Sr4CoCuN4 (C2/m): finding the biaxial strain in the (001) plane that gives the wanted mean nearest-neighbour distance

Here we look for a biaxial strain in the (001) plane that brings the mean nearest-neighbour distance of Sr4CoCuN4 (C2/m) to 2.0865 Å. The tolerance is 0.0006 Å. The runs use r2SCAN in VASP. The calculations can be done at -0.5, 0, +0.5 and +1 %. No other settings are available.

The first run, at −0.5 %, gives 2.0824 Å. The last value was too low. Since stretching a crystal usually moves its atoms apart, the right move is toward 0 %. The result there is 2.0864 Å. The search ends here, after two runs, since this result meets the target within the tolerance.